Tuning the share of Sn replaced by Ge to reach a chosen lattice parameter b for Si7Sn (Cm)

Task: find the share of Sn replaced by Ge that gave Si7Sn (Cm) a lattice parameter b of 3.8494 Å, to within 0.0040 Å. The calculations were done with PBEsol in VASP. The available settings were 0, 33.3, 66.7 and 100 %, and no calculations were made between or beyond them.

The search started with a run at 66.7 %, which gave 3.8742 Å. Too high, but one run alone did not reveal which way to move. A run at 33.3 % followed and gave 3.8988 Å.

That step moved away from the target, so we turned to 100 %, on the other side, and obtained 3.8490 Å. This fell within the tolerance, so the search was complete after three runs. An interpolation between the runs placed the exact value of 3.8494 Å at about 99.5 %.